At which biaxial strain in the (0001) plane does the volume per atom of LaAgSO (P3m1) reach 22.03 Å³, within 0.06 Å³? Calculations with PET-OMat-S in UPET answer this. The accessible settings are limited to -1.6, -0.8, 0, +0.8 and +1.6 %.

At +1.6 %, the first result is 22.90 Å³.

With the value too high and given that stretching a crystal usually gives it more volume, the next run uses 0 %. It gives 22.31 Å³.

The last two runs, joined by a straight line, reach the target at about -0.76 %. The run at -0.8 %, the nearest setting, yields 22.03 Å³.

The result is within the tolerance, so the search stops here, after three runs.

The table lists every run above in the order in which it was made.

```json
[
  {"strain (%)": 1.6, "volume per atom (Å³)": 22.90},
  {"strain (%)": 0, "volume per atom (Å³)": 22.31},
  {"strain (%)": -0.8, "volume per atom (Å³)": 22.03}
]
```